**Search over pressure for a target mean nearest-neighbour distance of MgSc2GeO6 (P2_1/c)**

The aim was to find the pressure at which the mean nearest-neighbour distance of MgSc2GeO6 (P2_1/c) reached 1.9265 Å, within 0.0020 Å. This was answered with PBEsol calculations in the unnamed code. The set of settings was fixed in advance at 0, 5, 10 and 15 GPa, so runs could be made at these values only.

The first run, at 15 GPa, gave 1.9054 Å.

With the value so far too low, the search moved to the side indicated by the physics, because pressure usually brings the atoms closer together. The run at 5 GPa gave 1.9267 Å. With this the target was reached within the tolerance. The search took two runs in total.